**Matching a target transverse speed of sound among crystals that contain antimony**

Among 11 crystals that contain antimony, one with a transverse speed of sound of 2.76 km/s, within 0.03 km/s, was sought. Candidates were calculated one after another with r2SCAN+SOC, using the unnamed plane-wave code. The mean atomic mass was already known for each candidate and is listed below.

```json
[
  {"candidate": "Ga4SbAsP2 (R3m)", "mean atomic mass (u)": 67.19},
  {"candidate": "Al4SbAsP2 (R3m)", "mean atomic mass (u)": 45.82},
  {"candidate": "In4SbAsP2 (R3m)", "mean atomic mass (u)": 89.74},
  {"candidate": "Ga3In2Sb5 (C2)", "mean atomic mass (u)": 104.76},
  {"candidate": "GaInSbAs (R3m)", "mean atomic mass (u)": 95.31},
  {"candidate": "Ga7Sb3P4 (R3)", "mean atomic mass (u)": 69.80},
  {"candidate": "Ga7Sb3As4 (R3)", "mean atomic mass (u)": 82.36},
  {"candidate": "NbRuSb (half-Heusler)", "mean atomic mass (u)": 105.25},
  {"candidate": "AlIn2Sb3 (P-3m1)", "mean atomic mass (u)": 103.65},
  {"candidate": "VRuSb (half-Heusler)", "mean atomic mass (u)": 91.26},
  {"candidate": "TaRuSb (half-Heusler)", "mean atomic mass (u)": 134.59}
]
```

In earlier results for crystals that contain antimony, those with a higher mean atomic mass tended to have a lower transverse speed of sound. Candidates were chosen with this in mind. For the first candidate, GaInSbAs, the result was 2.38 km/s. Too low. The search moved to a lower mean atomic mass and chose Ga7Sb3As4, at 82.36 u, which gave 2.75 km/s. This crystal matched the target of 2.76 km/s, and the search was ended after two runs.